## Search for the thickness of a film with (010) faces at which NiCu5 (C2/m) reaches a target mean nearest-neighbour distance

It is to be determined at which thickness of a film with (010) faces the mean nearest-neighbour distance of NiCu5 (C2/m) reaches 2.444 Å, within 0.002 Å. This is answered by calculations with PBEsol in VASP 6.6.1. Calculations can be performed only at 3.8, 7.5, 11.3 and 15.1 Å.

At 3.8 Å, a value of 2.424 Å is obtained in the first run. Because the first run was placed at the end of the available range and its value was too low, the search is restricted to the settings on one side. The next run uses 11.3 Å, and 2.464 Å is obtained. The target lies between the results at 3.8 Å and 11.3 Å, so the next run is made at 7.5 Å, between these two settings. It gives 2.443 Å. The target is thereby met within the tolerance, so no further runs are made.